Our target is a minimum direct gap of 2.08 eV for AlSb (zinc blende), within 0.01 eV. We vary the biaxial strain in the (110) plane and calculate each setting with DD-PBE0 in the unnamed plane-wave code. All structures here are relaxed beforehand with r2SCAN. Here the calculation accepts only a few settings, namely -1.5, -0.75, 0, +0.75 and +1.5 %.

We start with 0 % and obtain 2.02 eV. Too low. With only one run we lack a direction, so we calculate at -0.75 % and find 2.06 eV.

That brings us closer without reaching the target. We go further, to -1.5 %, which gives 2.08 eV. We are now within the tolerance, so no further run is needed. The search takes three runs in total.